**Which of the films that contain germanium had the ionisation energy we wanted**

Here the task was to find, among 10 films that contain germanium, a crystal with an ionisation energy of 6.59 eV (tolerance 0.10 eV). We worked through them one by one with r2SCAN calculations in GPAW.

Here is the band gap for each candidate, as known from earlier calculations.

```
candidate        crystal structure              film  band gap (eV)
SiGeO4(001)                P-42_1m            16.8 Å           1.64
Si3Ge(110)                    Pmma   4.1 Å, H-capped           2.89
GePb3C2(11-20)                P3m1             5.9 Å           0.48
Tl2CdGeTe4(100)              I-42m             8.3 Å           1.24
ZrSiGe2O8(100)                Cmmm             9.3 Å           1.46
Ge2N2O(110)                 Cmc2_1             4.9 Å           2.43
Ge2TeSe(010)                    Cm             6.1 Å           0.94
Sc2GeTe4(100)                I-4m2             5.9 Å           0.93
MgGeP2(110)                  I-42d             8.2 Å           1.25
Si2Ge3Sn(010)                 Imm2  18.2 Å, H-capped           0.71
```

Earlier results for films that contain germanium showed that those with a larger band gap mostly had a higher ionisation energy. We used that to guide the choice. The search began with Tl2CdGeTe4(100), at 5.58 eV. The value was too low. Next came SiGeO4(001), a crystal with a larger band gap (1.64 eV), and it gave 6.64 eV. That matched 6.59 eV, which made this the crystal we had been after.